On the choice of share of Rb replaced by Li for a given volume per atom of RbAu (CsCl type)

Calculations with PBE, performed in the unnamed code, are used to determine the share of Rb replaced by Li at which the volume per atom of RbAu (CsCl type) equals 23.17 Å³ to within 1.00 Å³. Calculations are available only at the following settings: 0, 33.3, 66.7 and 100 %.

A first calculation is made at 0 % and returns 36.91 Å³. The first run lay at the limit of the available settings, and its value is too high. Of the settings left, 66.7 % is taken next. The result is 23.82 Å³. This value satisfies the tolerance, and the search therefore ends.